# Searching among films with (010) faces for a chosen electron affinity

Which of 12 films with (010) faces has an electron affinity of 2.44 eV, within 0.10 eV? To answer this, PBEsol calculations are run in SIESTA 5.4.2 on one candidate after another. Structural relaxation had been carried out with r2SCAN before the properties were calculated. Earlier calculations provide the band gap of each candidate, and the table below summarises them.

| candidate | crystal structure | film | band gap (eV) |
|---|---|---|---|
| AlGaIn4N6(010) | Cm | 10.2 Å | 0.7 |
| ZrHfO4(010) | Pc | 15.1 Å | 3.5 |
| Zn2CdHg2Te5(010) | Imm2 | 6.7 Å | 1.4 |
| ScInN2(010) | Pmc2_1 | 12.2 Å | 1.2 |
| Zn5TeSeS3(010) | Imm2 | 3.9 Å | 2.2 |
| Nb2O5(010) | Pmmn | 12.8 Å | 1.2 |
| Al3AsPN(010) | Imm2 | 3.7 Å | 1.3 |
| BaNiF4(010) | Cmc2_1 | 21.6 Å | 0.6 |
| AlGa2As2P(010) | Cm | 5.9 Å | 0.4 |
| TaVO5(010) | P2_1/m | 3.7 Å | 1.8 |
| AlGaAsP(010) | Cm | 11.8 Å | 1.0 |
| LaLuY2O6(010) | Cm | 5.5 Å | 2.8 |

For films with (010) faces, it is known from earlier results that the band gap and the electron affinity mostly move in opposite directions: those with a larger band gap tend to have a smaller electron affinity. This served as a guide in choosing.

For BaNiF4(010), the first candidate, the electron affinity is 4.98 eV.

The value exceeds the target, and the search therefore moves to a larger band gap. For LaLuY2O6(010), with a band gap of 2.8 eV, the result is 0.96 eV.

A linear estimate from the two most recent results places the target near a band gap of 2.0 eV. Among the crystals left, TaVO5(010), with 1.8 eV, is closest and yields 4.85 eV.

A straight line through the last two results puts the target at a band gap of about 2.4 eV. Of the remaining candidates, Zn5TeSeS3(010) comes nearest, with 2.2 eV, and it gives 3.01 eV.

Within the four runs that were made, no crystal reached the target. The remaining window for the band gap, bounded by 2.2 eV below and 2.8 eV above, follows from the results and from the rule that directed the search, and none of the untried candidates lies inside it. The nearest value obtained was that of Zn5TeSeS3(010), 3.01 eV.